Finding the strain along [0001] under uniaxial stress that gives Ti (P6/mmm) its target volume per atom

We want the strain along [0001] under uniaxial stress at which the volume per atom of Ti (P6/mmm) comes to 16.861 Å³, give or take 0.010 Å³. Calculations with optB88-vdW in VASP should tell us. For this study, runs are limited to -1.5, -0.75, 0, +0.75 and +1.5 %, with nothing in between.

The first run, at +1.5 %, gives 16.937 Å³. So far the result is too high. We know that stretching a crystal usually gives it more volume, so that points to +0.75 % as the next setting. It gives 16.864 Å³. That is inside the tolerance, so the search stops here after two runs.